At which biaxial strain in the (110) plane does the density of Cu2ZnSnSe4 (I-42m) reach 5.883 g/cm³, within 0.010 g/cm³? Calculations with PET-OMAD-S in UPET are used to answer this question. Within this study, a crystal can be computed at -2, -1, 0, +1 and +2 % only.

The search begins at 0 %, where the result is 5.752 g/cm³. It is well established that stretching a crystal usually lowers its density. As the current result was too low, the setting −2 % was the sensible next choice, and it returned 5.884 g/cm³. That is close enough to the target of 5.883 g/cm³, so the search stops after two runs. If the value is interpolated between runs, 5.883 g/cm³ itself corresponds to roughly −1.98 %.